# Finding a suitable minimum direct gap among crystals of space group I-42m

The aim is to find, among 12 crystals of space group I-42m, a crystal with a minimum direct gap of 4.216 eV, allowing 0.200 eV. Calculations with r2SCAN in the unnamed code are done for one candidate after another. Each candidate's formation energy is known from earlier calculations. These values are shown below.

```
candidate,formation energy (eV/atom)
LaYGa2O6,-2.9291
KGe2BiO6,-1.5727
BaNa2SiSe4,-1.3779
Zn2GaAgTe4,-0.4476
SrAl2SnO6,-2.6833
Cu2HgSiSe4,-0.3545
LaScAl2O6,-3.4814
BaNa2SiTe4,-1.0343
LaScGa2O6,-2.8123
LaLuAl2O6,-3.5551
Cu2HgGeS4,-0.3977
Mg2InCuS4,-1.1493
```

For crystals of space group I-42m, earlier results indicate that the minimum direct gap is mostly smaller where the formation energy is higher. This relation helps in choosing which candidate to try.

Starting with KGe2BiO6, we obtain a minimum direct gap of 1.690 eV. That falls short of the target, which points to a lower formation energy. The next candidate is LaLuAl2O6 (-3.5551 eV/atom), and it yields 4.374 eV. Since this result falls within the tolerance, this is the crystal that was sought, found after two runs.